## Search over pressure for a set change in volume per atom of Li2NbOsS6 (R-3)

The question is which pressure brings the change in volume per atom of Li2NbOsS6 (R-3) to -9.328 %, within 0.300 %. Calculations with PBEsol in GPAW answer it. The available settings are 2, 4, 6 and 8 GPa. No others can be run.

Starting at 4 GPa yields -5.279 %. The result lies above the target. With one point, the trend is unknown. The next run, at 6 GPa, gives -7.482 %. The linear estimate from the last two runs is about 7.7 GPa. The closest setting on offer is 8 GPa. The result is -9.433 %. The result lies within the tolerance. No further runs are needed.